Using CP2K with PBE, we calculate the formation energy of 15 crystals that contain titanium one at a time until one comes within 0.1000 eV/atom of -2.8314 eV/atom. We already know the mean atomic mass of each candidate, collected in the table below.

```
candidate        structure  mean atomic mass (u)
ZrHf2Ti3C2N4          Amm2                  56.0
Ti3VO8               P-4m2                  26.9
HfTiSe4              P-4m2                  90.4
TiTa2WC2N2            P3m1                  80.7
Ti2SnPbSe6          P4/mmm                  89.5
Zr3TiSi4                Pm                  54.2
TiFe             CsCl type                  51.9
TiTaSiGe              Pmmm                  82.4
TiSiO4                 R3m                  23.3
TiCoCuPt              P4mm                  91.4
TiPtSi        half-Heusler                  90.3
TiWC                  P3m1                  81.2
HfTiB2              Pmc2_1                  62.0
TiW2                I4/mmm                 138.5
TiTaSiC                R3m                  67.2
```

Among crystals that contain titanium, earlier results indicate that the mean atomic mass and the formation energy tend to rise together. This is used to guide the choice.

The search opens with TiW2, and its formation energy is -0.0302 eV/atom. That is too high, so we turn to a crystal with a lower mean atomic mass: TiFe, whose mean atomic mass is 51.9 u. It gives -0.3696 eV/atom. With the result above the target, we try TiSiO4, whose mean atomic mass of 23.3 u is lower. Its result is -2.8024 eV/atom. So this crystal is the one sought, found in three runs.